Among 14 crystals of space group P-4m2, we seek one whose Young's modulus is 251.9 GPa within 7.0 GPa, calculating candidates one by one with PBEsol in the unnamed code.

Earlier calculations give the volume per atom of each candidate, listed in the table below.

| candidate | volume per atom (Å³) |
|---|---|
| AlGa3Sb4 | 28.68 |
| InAlN2 | 12.76 |
| Al3CuP2Se2 | 20.86 |
| Al3CuP2S2 | 19.24 |
| Al3AsP2 | 21.22 |
| Ba2CdSe2F2 | 24.21 |
| AlInAs2 | 25.32 |
| Al3CuP2Te2 | 23.44 |
| GaInP2 | 22.66 |
| RhIrMo6 | 15.01 |
| Sc2Au2GeSn | 20.95 |
| Hf2SiGeS2 | 16.53 |
| Ti2Al2NiCu2Pt | 13.44 |
| V2AgSb3 | 19.09 |

Within crystals of space group P-4m2, those with a larger volume per atom have mostly shown a lower Young's modulus in earlier results, and the selection follows this rule.

1. For AlInAs2, the first candidate, the result is 82.7 GPa.
2. With the result below the target, the search moves to a smaller volume per atom and takes RhIrMo6 (15.01 Å³), which gives 300.2 GPa.
3. From a linear estimate, the target should correspond to a volume per atom of about 17.30 Å³. Next is Hf2SiGeS2, whose volume per atom of 16.53 Å³ is nearest to that, giving 232.4 GPa.

The results so far, read with the rule that directed the search, narrow the volume per atom of the wanted crystal to the range from 15.01 Å³ to 16.53 Å³. No candidate not yet computed falls within it, so the search ends here after three runs. The best approach to the target of 251.9 GPa was 232.4 GPa, obtained for Hf2SiGeS2.